Adjusting the share of Fe replaced by Mo to reach a set lattice parameter c in Fe3Ni2 (C2/m)

To establish the share of Fe replaced by Mo that gives Fe3Ni2 (C2/m) a lattice parameter c of 2.5563 Å (tolerance 0.0070 Å), a series of PBE calculations was performed with the unnamed code. Runs are available at 0, 33.3, 66.7 and 100 % and at no other settings.

The search started at 33.3 %, where the value obtained was 2.5194 Å.
The value is too low, and one point alone does not indicate the direction of the trend. A second run at 100 % gave 2.6070 Å.
From a linear estimate through the last two runs, the target should be reached at roughly 61 %. At 66.7 %, the closest accessible setting, the value was 2.5596 Å.
The result is within the tolerance, and no further runs were needed. In total the search took three runs.